The 9 crystals that contain hafnium are searched for a band gap of 1.03 eV, within 0.10 eV, by calculating one candidate at a time with PBEsol in CP2K. All calculations use structures relaxed earlier with PBE.

Already known for all candidates is the mean atomic mass:

| candidate | mean atomic mass (u) |
|---|---|
| ZrHfSiGeO8 (Pm) | 41.54 |
| HfHgSbN (P3m1) | 128.71 |
| HfTiS4 (Pc) | 59.10 |
| ZrHfNbN3 (P-3m1) | 67.44 |
| BaSrHf2O6 (Pmm2) | 67.79 |
| HfCo6Ge6 (P6/mmm) | 74.45 |
| Hf2Nb (P-3m1) | 149.96 |
| Hf2CN (C2/m) | 95.75 |
| ZrHf3O8 (Amm2) | 62.89 |

In earlier results for crystals that contain hafnium, the band gap is mostly smaller where the mean atomic mass is higher. Candidates are chosen accordingly. Starting with Hf2CN gives 0.00 eV. To bring the value up, HfCo6Ge6 with a lower mean atomic mass (74.45 u) is calculated next: 0.00 eV. Too low. Next is HfTiS4, whose mean atomic mass is lower at 59.10 u, giving 0.31 eV. This is too low, so a crystal with a lower mean atomic mass comes next: ZrHfSiGeO8, with 41.54 u. It gives 3.68 eV. Mean atomic mass of the wanted crystal, as inferred from the results and the search rule: between 41.54 u and 59.10 u. No untried candidate lies in this range, so the search stops here. The closest value, 0.31 eV, belongs to HfTiS4.